**Locating the pressure at which AlBPN (P3m1) reaches a target mean nearest-neighbour distance**

Calculations with PBEsol in CP2K determine at which pressure the mean nearest-neighbour distance of AlBPN (P3m1) comes to 1.7618 Å within 0.0010 Å. The available settings are limited to 0, 2, 4 and 8 GPa.

Our starting point is 0 GPa, with a result of 1.7726 Å.
We know that pressure usually brings the atoms closer together. As the present value is too high, the search continues with 2 GPa and obtains 1.7669 Å.
The last two runs define a straight line that meets the target at about 3.8 GPa. We therefore calculate at 4 GPa, the nearest option, which gives 1.7613 Å.
The result meets the target of 1.7618 Å within the tolerance, so the search stops after three runs.

We summarize all of these runs in the table below, listed in the order in which they ran.

| pressure (GPa) | mean nearest-neighbour distance (Å) |
|---|---|
| 0 | 1.7726 |
| 2 | 1.7669 |
| 4 | 1.7613 |